## Searching crystals that contain tellurium for a chosen minimum direct gap

Which of 10 crystals that contain tellurium has a minimum direct gap of 2.499 eV, within 0.070 eV? We calculate the minimum direct gap of one candidate at a time with PW91 in GPAW. A prior relaxation with PBEsol fixes the crystal structures used here.

Below, each candidate appears with its known mean atomic mass.

```
candidate          mean atomic mass (u)
LiSbTe2 (R-3m)                    95.97
AlCuTe2 (I-42d)                   86.43
Mg6Te2SeS3 (P3m1)                 48.02
Mg3TeSe2 (P3m1)                   59.74
Ca2TeSeO6 (Pm)                    38.27
Li4TeO5 (P-1)                     23.54
Cs2TeI6 (Fm-3m)                  128.31
MgTeH2O5 (C2/c)                   25.99
Cd2TeSe (R3m)                    107.85
Sc4Te3Se3 (C2)                    79.95
```

The search draws on a trend in earlier results for crystals that contain tellurium. Those with a higher mean atomic mass mostly show a smaller minimum direct gap. For Mg6Te2SeS3, the first candidate, the calculation returns 1.488 eV. To raise the value, we try MgTeH2O5, with a mean atomic mass of 25.99 u, which is lower. It returns 2.522 eV. With that, the search finds its crystal and ends.